To find the pressure that gives InCu3PdBi (P-6m2) a mean nearest-neighbour distance of 2.624 Å (within 0.002 Å), we ran a series of MACE-MPA-0 calculations in MACE. Only the settings 0, 2, 4 and 8 GPa can be used here, so any value in between has to be judged from these runs.

Starting at 0 GPa, we obtain 2.645 Å. At this point the result is too high. It is known that pressure usually brings the atoms closer together. Following that, the next run uses 2 GPa, and the value there is 2.634 Å. From a linear estimate through the last two points, the target should be reached at roughly 3.8 GPa. Running at the nearest setting, 4 GPa, gives 2.624 Å. That meets the target within the tolerance, which ends the search after three runs.